**Screening of crystals of space group P6_3/mmc by band gap**

Which of 9 crystals of space group P6_3/mmc has a band gap of 3.3 eV, within 0.1 eV? The band gap is calculated for one candidate at a time, with WC in SIESTA.

The following table gives the known mean atomic mass of each candidate.

| candidate | mean atomic mass (u) |
|---|---|
| RbO | 51 |
| AlSn2N | 70 |
| RbGaTe2 | 103 |
| AlAgO2 | 42 |
| RbBiTe2 | 137 |
| Li2S | 15 |
| AlN | 20 |
| LaAgO2 | 70 |
| Ni2Ge | 63 |

Earlier results for crystals of space group P6_3/mmc show that those with a higher mean atomic mass mostly have a smaller band gap. This was used to guide the choice of candidates.

For the first candidate, RbBiTe2, a value of 1.1 eV is found.

With the result too low, AlSn2N is taken next, as its mean atomic mass of 70 u is lower. It gives 0.0 eV.

The result for AlSn2N has moved away from the target, against the rule of thumb, so the mean atomic mass is not all that counts. The search is continued. A crystal with a lower mean atomic mass is required, as the last value is too low. Li2S, whose mean atomic mass is 15 u, yields 3.3 eV.

The target of 3.3 eV is matched within the tolerance by this crystal, and the search was closed after three runs.